### Progress on finding the biaxial strain in the (001) plane that gives LiCl (rock salt) the wanted density

We have been determining, by calculation with PET-MAD-S 1.6 in UPET, which biaxial strain in the (001) plane gives LiCl (rock salt) a density of 2.12 g/cm³ to within 0.01 g/cm³. Only the settings -2, -1, 0, +1 and +2 % were available for runs, and no values between them have been computed.

The first run, at 0 %, gave 2.10 g/cm³. Since stretching a crystal usually lowers its density, and the value found so far was too low, the search shifted to -2 %, where the result was 2.15 g/cm³. A linear estimate from the latest two points places the target at roughly -0.8 %, and the run at the nearest setting, -1 %, returned 2.12 g/cm³. That is close enough to the target of 2.12 g/cm³, and no further runs were needed.